I want to find the biaxial strain in the (001) plane at which GaP (zinc blende) has a strain normal to the plane of 0.756 %, within 0.100 %. For this I use PBEsol in VASP. The runs I have available cover -1.6, -0.8, +0.8 and +1.6 % and nothing in between.

My first calculation is at +1.6 %. It gives -1.440 %.

So far the result is too low, and I know that a crystal that is stretched in a plane usually gets thinner across it. That points me to -0.8 %. It gives 0.710 %.

This is close enough to the target of 0.756 %, and the search ends after two runs.